## Dependence of the lattice parameter a of In2SbP (P3m1) on the share of P replaced by As and search for a target value

Runs at different values of the share of P replaced by As were performed with PET-OMAD-S in UPET in order to bring the lattice parameter a of In2SbP (P3m1) to 4.359 Å, within 0.004 Å. Runs can be carried out at 0, 33.3, 66.7 and 100 % and at no other settings.

Starting at 33.3 %, the calculation yields 4.387 Å. This value is too high. Since a single run does not show in which direction the setting must be changed, a second calculation is performed at 100 %, which gives 4.444 Å. The straight line through the two latest values crosses the target at roughly 1 %. Accordingly, 0 % is chosen as the nearest available setting, and 4.358 Å is obtained. This is within the tolerance of the target, 4.359 Å, and the search was ended after three runs.